This section reports on a search among 10 crystals that contain oxygen for one with a band gap of 2.236 eV, with a tolerance of 0.100 eV. Each candidate is calculated in turn with PBE in VASP 6.6.1.

The candidates and their formation energies, as known from earlier calculations, are summarised below.

| candidate | structure | formation energy (eV/atom) |
|---|---|---|
| RbRu2SbO6 | P4/mmm | −0.99 |
| Ba2SnPbO6 | P4/mmm | −1.91 |
| Zn3HgO4 | P3m1 | −1.08 |
| SrMgTeO | Cmcm | −1.87 |
| Mg3CdO4 | P3m1 | −2.21 |
| BaNb2O6 | P-31m | −2.90 |
| ZrHfO4 | P2_12_12 | −3.49 |
| BaSrHfSnO6 | Pmmm | −2.80 |
| KZr2BiO6 | Amm2 | −2.63 |
| SiGe3O8 | Pmm2 | −1.84 |

For crystals that contain oxygen, a higher formation energy has mostly been accompanied by a smaller band gap in earlier results. This relation is used to direct the search. The search started from BaNb2O6, for which the calculated band gap is 3.412 eV. Because the result is too high, a candidate with a higher formation energy followed, namely Mg3CdO4 with −2.21 eV/atom. The calculated value is 1.212 eV. The last two results, taken on a straight line, point to a formation energy of approximately −2.53 eV/atom. This is best matched among the remaining crystals by KZr2BiO6, with −2.63 eV/atom. The result was 3.379 eV. The search now ends without a result. According to the results so far and the rule that directed the search, a formation energy between −2.63 eV/atom and −2.21 eV/atom would be needed. None of the candidates not yet tried has a value in that range. The closest result belongs to Mg3CdO4, with 1.212 eV.